A search was made for the biaxial strain in the (10-10) plane at which the strain normal to the plane of K4ZnBiAs (R3m) equals 0.6 % to within 0.1 %, using PBE as implemented in the unnamed plane-wave code. Calculations are available only at -1, -0.5, +0.5 and +1 %, so the search is confined to these settings.

Starting at -0.5 %, the calculation gives 0.3 %. It is known that a crystal that is stretched in a plane usually gets thinner across it. As the result so far was too low, the search continued with -1 %, yielding 0.6 %. That result falls within the tolerance, which brought the search to an end.